# Adjusting pressure to reach a target band gap in Se2C (rutile)

Target for this search: a band gap of 1.997 eV for Se2C (rutile), within 0.060 eV, set by choosing the pressure. The runs are done with SOGGA in VASP. These results rest on structures relaxed earlier with HSE06+D3. At present, the calculations can be carried out at 0, 1, 2, 3 and 4 GPa only.

A first run at 0 GPa comes out at 2.414 eV.
Starting from an end setting gave a result that is too high. The search therefore proceeds in the one direction left open, to 1 GPa, where the result is 1.977 eV.
With this result inside the tolerance, no further runs are needed.
Between the runs, an interpolation puts exactly 1.997 eV at about 0.95 GPa.